Search for a target density of states near the Fermi level among crystals of the Cu3Au type

Among 11 crystals of the Cu3Au type, I want the one whose density of states near the Fermi level comes to 0.9 states/eV per atom within 0.1 states/eV per atom. The density of states near the Fermi level is calculated with LDA in GPAW, candidate by candidate.

I collect the mean nearest-neighbour distance of each candidate from earlier calculations in the table below.

```
candidate  mean nearest-neighbour distance (Å)
MnNi3                                     2.44
MnPd3                                     2.69
HfRh3                                     2.74
Ag3Hg                                     2.88
Co3Au                                     2.56
CdAu3                                     2.89
MnPt3                                     2.71
AuRh3                                     2.72
Au3Pt                                     2.85
Pd3Ru                                     2.70
ScPd3                                     2.76
```

I go by a trend from earlier results for crystals of the Cu3Au type: the ones with a larger mean nearest-neighbour distance mostly have a lower density of states near the Fermi level.

I begin with Pd3Ru and get 1.5 states/eV per atom. The result is too high. Next is Au3Pt, with a mean nearest-neighbour distance of 2.85 Å, which is larger. It gives 0.5 states/eV per atom. The linear estimate from the last two results is a mean nearest-neighbour distance of roughly 2.79 Å. The closest remaining candidate is ScPd3, at 2.76 Å. Result: 0.7 states/eV per atom. Too low, so next a crystal with a smaller mean nearest-neighbour distance: MnPt3, at 2.71 Å. It gives 0.9 states/eV per atom. This is the crystal sought. Search finished after four runs.